### Choosing among crystals that contain silver by density

The task is to find, among 9 crystals that contain silver, a crystal whose density is 5.313 g/cm³. A deviation of 0.200 g/cm³ is allowed. The calculations use WC in SIESTA, one crystal after another. For every candidate we already know the mean atomic mass. The table gives it.

\begin{tabular}{lrr}
\hline
candidate & structure & mean atomic mass (u) \\
\hline
Ni3AgSn2Sb & Cm & 91.9 \\
Ga2AgAsSeS & C222\_1 & 72.2 \\
Ag3Bi & Cu3Au type & 133.1 \\
AlAgTe2 & I-42d & 97.5 \\
Ag3Sn & P6\_3/mmc & 110.6 \\
AgInTe2 & I-42d & 119.5 \\
YAgO2 & P6\_3/mmc & 57.2 \\
Ag3Pd3Sn2 & R3m & 110.0 \\
InAgAu2 & Pmm2 & 154.2 \\
\hline
\end{tabular}

Earlier results for crystals that contain silver show that those with a higher mean atomic mass mostly have a higher density. We use this to choose the next candidate. The search begins with InAgAu2, which gives 13.983 g/cm³. The value exceeds the target. Next is Ga2AgAsSeS, with a lower mean atomic mass, namely 72.2 u. The calculation gives 5.174 g/cm³. The search ends here, since this crystal is the one we looked for.